# Finding the shear strain between [001] and [010] that gives SiGe (Ama2) a chosen maximum zone-centre phonon frequency without LO shift

For SiGe (Ama2), the question is at which shear strain between [001] and [010] the maximum zone-centre phonon frequency without LO shift reaches 456.72 cm⁻¹, within 0.40 cm⁻¹. Calculations with PBE in GPAW answer it one run at a time. Only the following settings can be computed: 0, +1.5, +3 and +4.5 %.

The first run, at +3 %, gives 462.30 cm⁻¹. That is too high, and a single run does not show which way to move, so a second run is made at +1.5 %. It gives 458.84 cm⁻¹. Following a straight line through the latest two runs leads to roughly +0.6 %. At 0 %, the closest setting, the value is 456.48 cm⁻¹. With this, the target of 456.72 cm⁻¹ is met within the tolerance, and no further runs are needed.